Among 11 crystals of space group P6/mmm, we look for one with a maximum zone-centre phonon frequency without LO shift of 483.31 cm⁻¹, to within 20.00 cm⁻¹. Candidates are calculated one after another with MACE-MPA-0 in MACE 0.3.16.

The following table lists the volume per atom of each candidate, known from earlier calculations.

```
candidate	volume per atom (Å³)
LaIr5	18.2
BaPb5	33.9
Ir6MoSi6	14.3
ThNi2	18.3
LuRu5	16.6
Cs2Zn3SN2	29.7
HfB2	10.0
LaMg2Al3	21.6
BaHfIr6Si4	16.7
BaAu5	23.9
In2Ni3Sn	17.5
```

Earlier results for crystals of space group P6/mmm show that those with a larger volume per atom mostly have a lower maximum zone-centre phonon frequency without LO shift. This guides the choice of the next candidate.

First candidate: BaPb5, with 93.99 cm⁻¹.

The value is below the target. The next candidate, LaMg2Al3, has a smaller volume per atom of 21.6 Å³ and yields 357.19 cm⁻¹.

A straight line through the last two results puts the target at a volume per atom of about 15.7 Å³. Of the remaining candidates, LuRu5 comes nearest (16.6 Å³). It gives 263.66 cm⁻¹.

Contrary to the rule of thumb, LuRu5 lies further from the target. Hence the volume per atom does not decide alone, and the search goes on. To raise the result, HfB2 is taken next, with a smaller volume per atom of 10.0 Å³. It gives 720.01 cm⁻¹.

Linear estimate: volume per atom about 13.4 Å³. Nearest remaining candidate: Ir6MoSi6, 14.3 Å³. Result: 482.43 cm⁻¹.

The result is within the tolerance, so this is the crystal that was looked for.